Task: find which of 12 crystals that contain europium has a density of 5.50 g/cm³, within 0.10 g/cm³. The density is calculated for one candidate at a time, with SevenNet-l3i5 in SevenNet.

For every candidate, the mean atomic mass is known in advance. It is given below.

<table>
<tr><th>candidate</th><th>structure</th><th>mean atomic mass (u)</th></tr>
<tr><td>Eu2Sc2As2C</td><td>P-6m2</td><td>79.4</td></tr>
<tr><td>EuSnN2</td><td>P3m1</td><td>74.7</td></tr>
<tr><td>EuAl9NiPd</td><td>P-6m2</td><td>46.7</td></tr>
<tr><td>NaEuZn2</td><td>P4/mmm</td><td>76.4</td></tr>
<tr><td>EuAl3Ga</td><td>I-4m2</td><td>60.5</td></tr>
<tr><td>EuNi2As2</td><td>I4/mmm</td><td>83.8</td></tr>
<tr><td>EuMn2P2</td><td>P-3m1</td><td>64.8</td></tr>
<tr><td>EuSiN2</td><td>P3m1</td><td>52.0</td></tr>
<tr><td>EuMg2Bi2</td><td>P-3m1</td><td>123.7</td></tr>
<tr><td>SrEuSi4</td><td>I-4m2</td><td>58.7</td></tr>
<tr><td>NaEuCd2</td><td>P4/mmm</td><td>99.9</td></tr>
<tr><td>Eu3In2O5F2</td><td>I4/mmm</td><td>67.0</td></tr>
</table>

Guide for the choice: among crystals that contain europium, a higher mean atomic mass has mostly come with a higher density in earlier results.

Run 1 is EuMg2Bi2. The density comes out at 6.43 g/cm³. The result is above target. We move to a lower mean atomic mass and pick NaEuCd2 (99.9 u). Result: 5.53 g/cm³. This is the crystal in question, and the search is done.